Which biaxial strain in the (010) plane gives Ti2SiGe (C2/m) a Fermi velocity of 4.045 ×10⁵ m/s, within 0.020 ×10⁵ m/s? Each run is an r2SCAN+rVV10 calculation in VASP. The crystal structures had been relaxed with PBEsol before these calculations. Runs are limited to -3.6, -2.4, -1.2 and 0 %.

Starting at −1.2 %, the result is 3.893 ×10⁵ m/s. The value is below the target, and the direction is not yet known. Second run at −3.6 % gives 4.101 ×10⁵ m/s.

On a straight line through the last two runs, the target falls at about −3.0 %. The run at −2.4 %, closest to that, gives 4.002 ×10⁵ m/s. Neither −3.6 % nor −2.4 % gives a result within the tolerance, although the target of 4.045 ×10⁵ m/s lies between them and no setting lies between the two. The nearer result comes from −2.4 %: 4.002 ×10⁵ m/s. Interpolating linearly gives roughly −2.9 % for the setting that would hit the target.

Each run from the text above is listed below in the sequence in which it was done.

```
strain (%)	mean Fermi velocity (×10⁵ m/s)
-1.2	3.893
-3.6	4.101
-2.4	4.002
```